For SiC (Amm2), the biaxial strain in the (001) plane is sought that gives a volume per atom of 11.03 Å³ to within 0.03 Å³. Each setting is evaluated with Tersoff in LAMMPS. Calculations are available only at 0, +1, +2 and +3 %, so the question can be answered only for these settings.

A first calculation is made at 0 % and gives 10.82 Å³. It is known that stretching a crystal usually gives it more volume. With the current value too low, the search therefore continues at +1 %, where the result is 10.95 Å³.

From a straight line through the latest two points, the target is expected at about +1.6 %. The next run therefore uses +2 %, the closest available setting, and yields 11.08 Å³. The target 11.03 Å³ falls between the results for +1 % and +2 %, which are adjacent settings. Both miss the tolerance. Closest: +2 %, at 11.08 Å³. A straight line between the two results crosses the target near +1.6 %.